The aim is to find the biaxial strain in the (0001) plane that brings the density of Ni2CuSn (R3m) to 9.434 g/cm³, to within 0.020 g/cm³. Each run is a calculation with PBEsol in VASP. Calculations are available only at -2, -1, 0, +1 and +2 %.

The search begins at 0 %, which gives 9.673 g/cm³. So far the value is too high. It is known that stretching a crystal usually lowers its density, and this points to +1 % as the next setting. The calculation there gives 9.555 g/cm³. On a straight line through the last two runs, the target falls at roughly +2.0 %. The next run is therefore at +2 %, which gives 9.429 g/cm³. The target is reached within the tolerance, and the search finishes here.